Among 14 crystals that contain tellurium, one with a formation energy of -1.7039 eV/atom is sought. The tolerance is 0.0500 eV/atom. Candidates are calculated one after the other with PBEsol in VASP 6.6.1.

Each candidate's mean atomic mass is given in the following table.

| candidate | mean atomic mass (u) |
|---|---|
| Ga2Pt8Te (P4/mmm) | 166 |
| TlFeNiTeS (C222_1) | 96 |
| Pd4Te7Se (R3) | 116 |
| Sn4TeSe2S (Pmm2) | 99 |
| Cd3Hg3Te5Se (P3m1) | 138 |
| CdCu2PbTeS3 (Cm) | 84 |
| Bi4Te3Se3 (C2) | 146 |
| Zn7CdTe4Se2S2 (Pm) | 81 |
| RbPTeH2O3 (Cm) | 37 |
| ZnBe3TeO3 (Pm) | 34 |
| AlAgTeSe (I2_12_12_1) | 85 |
| Mg3Te2S (I-4m2) | 60 |
| ZnCd3Te2Se2 (Cmm2) | 102 |
| CdPb3Te2SeS (P1) | 138 |

Earlier results for crystals that contain tellurium show a trend. Those with a higher mean atomic mass mostly have a higher formation energy. This guides the choice. The rule applies only to crystals that contain tellurium.

The search starts with Pd4Te7Se. The result is -0.3259 eV/atom. That is too high. The next candidate has a lower mean atomic mass. It is ZnBe3TeO3, with a mean atomic mass of 34 u. It gives -1.7105 eV/atom. That is the crystal looked for. No further candidates are needed.